Selecting from single layers that contain selenium by electron affinity

Goal: among 14 single layers that contain selenium, find one with an electron affinity of 4.832 eV within 0.090 eV. Each candidate is calculated in turn with revTPSS using VASP.

The band gap of each candidate is known from earlier calculations, as listed below.

| candidate | band gap (eV) |
|---|---|
| Pb8Se5S3 | 1.47 |
| HfSeS | 0.80 |
| W2MoSe2S4 | 1.78 |
| Pb8SeS7 | 1.67 |
| InSe | 1.85 |
| ZrSeS | 0.73 |
| Bi2Se3 | 1.02 |
| Ge2Bi2Se5 | 0.69 |
| Pb2SeS | 1.50 |
| GeSe2 | 0.00 |
| PbSe | 1.38 |
| W2MoTe4Se2 | 1.32 |
| W2MoTe2Se2S2 | 1.54 |
| WMoSe4 | 1.57 |

For single layers that contain selenium, a larger band gap has mostly gone with a smaller electron affinity in earlier results. The choice is guided by that.

With PbSe as the starting point, the result is 3.090 eV. Below target, so the search moves to a smaller band gap: Ge2Bi2Se5 at 0.69 eV gives 4.880 eV. This is the crystal that was looked for. It meets 4.832 eV, and the search needed two runs.